Which pressure brings the volume per atom of Ga2PN (P3m1) to 14.9 Å³ within 0.1 Å³? PBEsol runs in VASP decide it. Only 0, 2.5, 5 and 10 GPa are available as settings.

First run at 0 GPa: 15.5 Å³. The result so far is too high, and pressure lowers the volume per atom. 2.5 GPa is therefore next and gives 15.2 Å³. The last two points, joined by a straight line, give about 5.0 GPa. Closest available is 5 GPa, giving 14.9 Å³. This is within tolerance, and the search ends after three runs.